Screening of crystals with the half-Heusler structure that contain silicon by longitudinal speed of sound

Among 10 crystals with the half-Heusler structure that contain silicon, the one with a longitudinal speed of sound of 7.215 km/s, within 0.100 km/s, was sought. The longitudinal speed of sound was calculated for one candidate at a time with PBEsol in VASP. Values of the mean nearest-neighbour distance, obtained in earlier calculations, are available for all candidates and are listed below.

```
candidate  mean nearest-neighbour distance (Å)
VCoSi                                     2.32
HfRuSi                                    2.59
TiNiSi                                    2.39
VRuSi                                     2.45
NbNiSi                                    2.44
NbCoSi                                    2.41
NbPtSi                                    2.57
RuWSi                                     2.50
NiCuSi                                    2.33
CoRuSi                                    2.35
```

In the search, use was made of the tendency, seen in earlier results for crystals with the half-Heusler structure that contain silicon, of a larger mean nearest-neighbour distance to go mostly with a lower longitudinal speed of sound. The calculation for TiNiSi, taken first, gave 7.559 km/s. As the value exceeded the target, NbCoSi, whose mean nearest-neighbour distance is larger at 2.41 Å, was calculated next and gave 7.236 km/s. Since the result corresponds to the target of 7.215 km/s, this crystal was taken as the one sought.